# Search over strain along [001] under uniaxial stress for a set uniaxial stress in InSb (zinc blende)

PBE calculations in GPAW are used to find the strain along [001] under uniaxial stress that gives InSb (zinc blende) a uniaxial stress of 0.7 GPa. A result within 0.1 GPa counts as a match. The settings that can be computed are -2, -1, +1 and +2 %.

The first calculation is done at +1 %. It gives 0.4 GPa. So far the result is too low. Since more stretching needs more tensile stress, the search moves to +2 %. The value there is 0.7 GPa. This is within tolerance. The search ends at +2 %, with 0.7 GPa, after two runs.